Among 9 crystals of three elements, one with a minimum direct gap of 0.9 eV, within 0.1 eV, is sought. Each candidate gets its own HSE06 calculation in VASP 6.6.1. These calculations use structures previously relaxed with r2SCAN. The mean atomic mass is already known for every candidate and is listed below.

| candidate | mean atomic mass (u) |
|---|---|
| AlIn3Sb4 (Cm) | 107.31 |
| HfGeO4 (R-3m) | 52.52 |
| SiGe5N8 (Pm) | 35.95 |
| Ga3AlAs4 (P3m1) | 66.98 |
| NaGaS2 (I-42d) | 39.21 |
| CaTiO3 (cubic perovskite) | 27.19 |
| GaInAs2 (P-4m2) | 83.60 |
| Al4Sb3As (Amm2) | 68.52 |
| Rb2GeF6 (Fm-3m) | 39.73 |

The choice follows earlier results for crystals of three elements: those with a higher mean atomic mass mostly have a smaller minimum direct gap. First candidate: HfGeO4, with a minimum direct gap of 3.5 eV. The value lies above the target. A higher mean atomic mass is called for, and GaInAs2, at 83.60 u, gives 0.7 eV. That is below the target, so the next candidate should have a lower mean atomic mass: Al4Sb3As, whose mean atomic mass is 68.52 u. It gives 1.2 eV. Ending the search here. From the results so far and the guiding rule, the wanted crystal should have its mean atomic mass between 68.52 u and 83.60 u. No candidate left untried falls between these values. Closest so far: GaInAs2 at 0.7 eV.